### GaIn3Te4 (I-42m): setting the lattice parameter c by share of In replaced by Al

The question is which share of In replaced by Al brings the lattice parameter c of GaIn3Te4 (I-42m) to 6.8834 Å, within 0.0080 Å. Calculations with PBEsol in the unnamed plane-wave code answer it. The available settings are 0, 33.3, 66.7 and 100 %. No others can be run.

At 100 %, the first result is 6.5417 Å. The first setting lay at the edge of the range. The resulting value was too low. The search could only continue in one direction. It continued with 33.3 %. The value there is 6.8593 Å. The direction was right, the step too short. So the search continues to 0 %. The result is 6.8788 Å. The result lies within the tolerance. No further runs are needed.